This page tracks a search: what share of Nb replaced by Ta brings the density of Nb2N (P-31m) to 15.726 g/cm³, to within 0.400 g/cm³? The calculations use PET-MAD-S 1.6 in UPET. We pick the answer from 0, 33.3, 50, 83.3 and 100 %, because those are the only settings we can run.

Our first run uses 33.3 % and returns 10.645 g/cm³. The value is too low. With only one run we cannot tell the direction, so a second run at 50 % follows and gives 11.877 g/cm³. We keep going the same way and try 83.3 %, which gives 14.346 g/cm³. The direction is right but the step falls short. A run at 100 % gives 15.591 g/cm³. The result falls within the tolerance, and we stop after four runs.